Finding the pressure at which MgZnIN (R3m) reaches a target change in volume per atom

Calculations with PBE+D3(BJ) in VASP 6.6.1 are used to find the pressure at which the change in volume per atom of MgZnIN (R3m) equals −8.32 % to within 0.50 %. Only the settings 4, 8, 12 and 16 GPa were available for the runs.

With 16 GPa as the first setting, the result is −13.96 %.

Because the opening run already used the outermost setting and came out too low, the search could move in one direction only. The next run used 8 GPa, with the result −8.40 %.

This is within the tolerance, so the search ends here.